Among 15 crystals of two elements, I looked for one with a minimum direct gap of 0.731 eV, within 0.100 eV. I calculated the minimum direct gap with PBEsol in the unnamed plane-wave code, one candidate at a time. The table below lists the formation energy of each candidate, taken from earlier calculations.

```
candidate  structure  formation energy (eV/atom)
Si3As4          P31c                        0.11
InI        NiAs type                       -0.53
GeO2          P3_221                       -1.66
RhP2          P2_1/c                       -0.76
BaSe3         P4/mbm                       -1.05
Sc2O3            R-3                       -3.55
V2O5            Pmmn                       -2.32
MgH2            Pa-3                       -0.19
Si13C             R3                        0.05
ThO2        I4_1/amd                       -3.70
La2O3            R-3                       -3.37
Ga2O3           R-3c                       -1.93
RuAs4            P-1                       -0.19
Si3Ge5           R3m                        0.01
SiO2          Pna2_1                       -2.85
```

The choice of candidates follows earlier results for crystals of two elements: there, those whose formation energy is higher mostly have a minimum direct gap that is smaller. I calculated BaSe3 first. The result was 1.018 eV. That is too high, so I moved to a crystal with a higher formation energy: RhP2, at -0.76 eV/atom. It gave 0.780 eV. That matches the target of 0.731 eV within the tolerance, which makes this crystal the one sought. The search took two runs.